Screening crystals of space group C2/m for a prescribed minimum direct gap

Calculations with PBEsol in VASP 6.6.1 are used to search 11 crystals of space group C2/m for one with a minimum direct gap of 1.3 eV, within 0.1 eV. Only one candidate is calculated at a time. The following values of the mean nearest-neighbour distance are available from earlier calculations.

```
candidate	mean nearest-neighbour distance (Å)
GaInS3	2.4236
AgSbO2	2.0568
YGaN2	2.0595
Mg5Sn2O7	2.0509
Li2LuBiS4	2.6720
Pb10SeS9	2.9425
LiBiO3	2.1057
ZrHfTi2O8	1.9838
CaH2CClO3	1.4120
Tl2CO3	1.7737
Pb4TeSe2S	3.0314
```

The selection is guided by earlier results for crystals of space group C2/m, in which a larger mean nearest-neighbour distance mostly accompanies a smaller minimum direct gap.

The search is begun with GaInS3, for which 0.3 eV is obtained. A value below the target calls for a crystal with a smaller mean nearest-neighbour distance. The choice falls on ZrHfTi2O8 (1.9838 Å), which yields 2.1 eV. Drawing a straight line through the two most recent results places the target near a mean nearest-neighbour distance of 2.1793 Å. The candidate closest to this is LiBiO3 (2.1057 Å), which yields 1.2 eV. The crystal sought has thus been found, after three runs.